Locating the share of Ti replaced by Zr at which MgTi2O5 (Cmcm) reaches a target shear modulus

The aim is to find the share of Ti replaced by Zr that brings the shear modulus of MgTi2O5 (Cmcm) to 60.9 GPa, within 0.4 GPa. We answer this with PBEsol in the unnamed plane-wave code. The available settings are limited to 25, 50, 75 and 100 %.

Our starting point is 100 %, with a result of 60.0 GPa. Since the first run starts from the edge of the range and gives too low a value, the search can only move one way. The run with 50 % follows and gives 64.8 GPa. We narrow the range between 50 % and 100 % with a run at 75 %, which yields 60.9 GPa. This value is within the tolerance, which ends the search.